## Finding the thickness of a film with (110) faces that gives CdTe (zinc blende) its target band gap

This memo tracks a search: for CdTe (zinc blende), what thickness of a film with (110) faces brings the band gap to 2.048 eV within 0.050 eV? Each run uses LDA in GPAW with local orbitals. All structures used here come from an earlier relaxation with PBE. The choice is restricted to the settings we can actually run, which are 4.7, 7, 9.4 and 11.7 Å.

The first run, at 9.4 Å, gives 1.289 eV. Too low so far. One run is not enough to know which way to go, so a second one at 11.7 Å follows, giving 1.120 eV. The last step went the wrong way, so the next run is on the other side, at 7 Å. It gives 1.391 eV. The step helped but did not reach the target, so the next run goes further, to 4.7 Å. It comes out at 2.027 eV. Good enough: it is inside the tolerance band around 2.048 eV, so no further runs are needed.